Goal: a density of 5.09 g/cm³ (tolerance 0.07 g/cm³) for GaSb (zinc blende), by adjusting the share of Ga replaced by Al. Method: PBEsol in VASP. In this setup, runs are possible only at 0, 25, 50, 75 and 100 %.

Starting point: 25 %, result 5.22 g/cm³. With the value too high and only one run done, I chose 75 % as a probe. It gave 4.54 g/cm³. With the target between 25 % and 75 %, the next run was at 50 %. The result was 4.88 g/cm³. This search stops without a setting that meets the tolerance. The target of 5.09 g/cm³ falls between the results of the adjacent settings 25 % and 50 %, and neither is close enough. The best available is 25 %, which gave 5.22 g/cm³. A linear estimate between them places the target at about 35 %.